# Matching a wanted effective hole mass within a set of crystals that contain aluminium

Which of these 11 crystals that contain aluminium has an effective hole mass of 0.08 mₑ, within 0.01 mₑ? To find out, we calculate the effective hole mass candidate by candidate, with RPBE+D3 in GPAW 26.7.0. We take the crystal structures as relaxed earlier with PBEsol. Before starting, it helps to recall the band gap of the candidates, known from earlier calculations:

<table>
<tr><th>candidate</th><th>band gap (eV)</th></tr>
<tr><td>Al4SbAs3 (Cm)</td><td>1.0</td></tr>
<tr><td>Al2Ga2SbAsP2 (P-4)</td><td>1.1</td></tr>
<tr><td>AlGa2Sb3 (I-4m2)</td><td>0.5</td></tr>
<tr><td>Al5Ga2InAs6P2 (Pm)</td><td>1.4</td></tr>
<tr><td>AlBAsN (R3m)</td><td>0.3</td></tr>
<tr><td>AlGa2N3 (Imm2)</td><td>2.6</td></tr>
<tr><td>AlIn2N3 (Imm2)</td><td>0.6</td></tr>
<tr><td>Al3Ga2In3As6P2 (Pm)</td><td>0.9</td></tr>
<tr><td>Al2AsP (Pm)</td><td>1.4</td></tr>
<tr><td>Al4SbAsP2 (I-4)</td><td>1.3</td></tr>
<tr><td>AlGa2As3 (I-4m2)</td><td>1.0</td></tr>
</table>

To choose among the candidates, we use a trend seen in earlier results for crystals that contain aluminium: those with a larger band gap mostly show a larger effective hole mass.

1. We start the search with AlGa2N3 and obtain 0.47 mₑ.
2. Since the value is too high, the next candidate should have a smaller band gap. We take AlGa2Sb3, with 0.5 eV, which gives 0.09 mₑ.

The result lies within the tolerance, which makes this the crystal sought. No further candidates need to be checked.